At which biaxial strain in the (010) plane does the density of W3MoTe8 (Imm2) reach 8.93 g/cm³, within 0.03 g/cm³? Calculations with r2SCAN+rVV10 in VASP answer this. Only the settings -2, -1, 0, +1 and +2 % are available for calculation.

We start at -1 % and obtain 9.07 g/cm³. The value so far is too high. Since stretching a crystal usually lowers its density, the next run moves to 0 %, which gives 8.94 g/cm³. The value falls inside the tolerance around the target, which ends the search after two runs.